Finding the share of Mo replaced by W that gives CoIrMo6 (Pm-3) a chosen lattice parameter a

At which share of Mo replaced by W does the lattice parameter a of CoIrMo6 (Pm-3) reach 4.9336 Å, within 0.0020 Å? Calculations with PET-OMat-S in UPET 0.3.1 answer this. Runs are possible at 0, 33.3, 50, 83.3 and 100 %, and not at any setting in between.

The first run, at 33.3 %, gives 4.9491 Å. This lies above the target. To see which way the value moves, a second run is made at 83.3 %, which gives 4.9710 Å.

The change went the wrong way. A run at 0 %, on the other side, follows and gives 4.9337 Å. Since this falls within the tolerance, the search is complete after three runs.